At which biaxial strain in the (0001) plane does the elastic constant C12 of BN (P-6m2) come to 328.0 GPa, within 10.0 GPa? Calculations with rev-vdW-DF2, run in Quantum ESPRESSO 7.5, are used to find out. Runs can be carried out at -4.5, -3, -1.5 and 0 %, and nowhere in between.

The search begins at 0 %, which gives 199.7 GPa. With the first result too low at an end of the range, only one side of the settings was left to try. Setting -1.5 % came next and yielded 260.1 GPa. The last two runs, joined by a straight line, reach the target at approximately -3.2 %. The next run is therefore at -3 %, which gives 329.9 GPa. That is close enough to the target of 328.0 GPa, and the search stops after three runs.